We search 10 crystals of three elements for an estimated Vickers hardness of 5.69 GPa, within 0.10 GPa, running PBEsol in the unnamed plane-wave code for one candidate at a time. From earlier calculations, the volume per atom of each candidate is already known:

| candidate | structure | volume per atom (Å³) |
|---|---|---|
| AlInP2 | P3m1 | 22.799 |
| AlGa4P5 | I-4m2 | 20.187 |
| In4SbP3 | Cm | 27.487 |
| AlInP2 | R3m | 22.805 |
| SiGe6Sn5 | P31m | 27.136 |
| GeSn2N4 | P2_1/m | 15.161 |
| Si6GeSn | Cm | 21.831 |
| Al5As3P2 | R3m | 21.854 |
| Al5InP6 | P3m1 | 21.222 |
| GaIn5P6 | P31m | 24.412 |

The choice is guided by earlier results for crystals of three elements, where a larger volume per atom mostly went along with a lower estimated Vickers hardness.

First up is Al5As3P2, which gives 6.33 GPa.

The last value is too high. A larger volume per atom points to GaIn5P6, at 24.412 Å³, which gives 5.18 GPa.

Drawing a straight line through the two latest results gives a volume per atom of about 23.278 Å³. We take AlInP2 (R3m), at 22.805 Å³ the closest of those left, and get 5.72 GPa.

The result is close enough to 5.69 GPa, so we have found the crystal we were after.